# Searching crystals that contain selenium for a chosen effective hole mass

Which of 13 crystals that contain selenium has an effective hole mass of 0.249 mₑ, within 0.010 mₑ? To answer this, we calculate the effective hole mass with RPBE in SIESTA 5.4.2, one candidate at a time.

For each candidate, the minimum direct gap is known from earlier calculations:

```json
[
  {"candidate": "Mg2Zn3Cd2Se7 (R3m)", "minimum direct gap (eV)": 1.1},
  {"candidate": "ZnBe2Cd3Se5S (P3m1)", "minimum direct gap (eV)": 0.8},
  {"candidate": "BeCdSeS (P3m1)", "minimum direct gap (eV)": 1.1},
  {"candidate": "Mg4TeSe3 (R3m)", "minimum direct gap (eV)": 1.7},
  {"candidate": "Zn3Be3Se5S (P3m1)", "minimum direct gap (eV)": 2.1},
  {"candidate": "Mg2ZnCdSe4 (P4mm)", "minimum direct gap (eV)": 0.7},
  {"candidate": "GaCuSeS (Cc)", "minimum direct gap (eV)": 0.4},
  {"candidate": "ZnCd3Sn2Se5S (P3m1)", "minimum direct gap (eV)": 0.8},
  {"candidate": "ZnHgSeS (R3m)", "minimum direct gap (eV)": 0.4},
  {"candidate": "Mg5TeSe2S2 (R3m)", "minimum direct gap (eV)": 1.5},
  {"candidate": "CdPbTeSe (P3m1)", "minimum direct gap (eV)": 1.3},
  {"candidate": "BeCd3Se2S2 (P3m1)", "minimum direct gap (eV)": 1.2},
  {"candidate": "MgCd3Se2S2 (P3m1)", "minimum direct gap (eV)": 1.2}
]
```

Since earlier results for crystals that contain selenium show that a larger minimum direct gap mostly goes with a larger effective hole mass, we can use the minimum direct gap to guide the choice.

1. For the first candidate, Mg4TeSe3, the effective hole mass is 0.534 mₑ.
2. This is above the target. A smaller minimum direct gap should help. Mg2Zn3Cd2Se7 has a minimum direct gap of 1.1 eV, and its result is 0.374 mₑ.
3. A linear estimate from the two most recent results suggests a minimum direct gap of roughly 0.6 eV. The closest candidate left is Mg2ZnCdSe4, at 0.7 eV, which yields 0.496 mₑ.
4. Here the result for Mg2ZnCdSe4 went the wrong way, against what the rule of thumb suggests. The minimum direct gap is therefore not all that counts. We continue with the search. We need a lower value and turn to GaCuSeS, with a smaller minimum direct gap of 0.4 eV. It returns 0.255 mₑ.

This matches the target within the tolerance, so this crystal is the one we were looking for.